The search looked for an elastic constant C11 of 340.25 GPa, within 10.00 GPa, among 14 crystals that contain titanium. Each candidate was calculated in turn in the unnamed plane-wave code at the PBEsol level. The following table lists the formation energy of every candidate, as obtained in earlier calculations.

```
candidate    structure  formation energy (eV/atom)
TiNb3           P4/mmm                       0.027
TiTa2NbC4        I-4m2                      -0.775
TiB           I4_1/amd                      -0.865
TiRu2W          P4/mmm                      -0.270
SrHfTi2O6       P4/mmm                      -2.808
Ti2PtSi2        P4/mbm                      -0.970
TiTaAlRu          P4mm                      -0.320
TiZn2      cubic Laves                      -0.216
RbTi2PC           P4mm                      -0.429
Ti2AlRu           P3m1                      -0.244
TiWGe            P-62m                      -0.313
ZrTi2NbN4          R3m                      -1.715
TiCoAg2           P4mm                      -0.035
TiAlIr            I4mm                      -0.726
```

In earlier results for crystals that contain titanium, those with a higher formation energy tended to have a lower elastic constant C11. Candidates were chosen with this in mind. The calculation for TiNb3, the starting candidate, gave 224.65 GPa. Since the value fell short of the target, the next candidate was RbTi2PC, with a lower formation energy of -0.429 eV/atom. Its result was 126.61 GPa. The value for RbTi2PC ran against the rule of thumb. The formation energy was therefore not the only factor. To raise the value, ZrTi2NbN4 was calculated next, its formation energy being -1.715 eV/atom and thus lower. The result was 503.95 GPa. From the last two results, a straight line gave a formation energy of about -1.157 eV/atom for the target. Ti2PtSi2, at -0.970 eV/atom, was the nearest remaining crystal and gave 343.26 GPa. This crystal matched the target of 340.25 GPa, and the search was ended after four runs.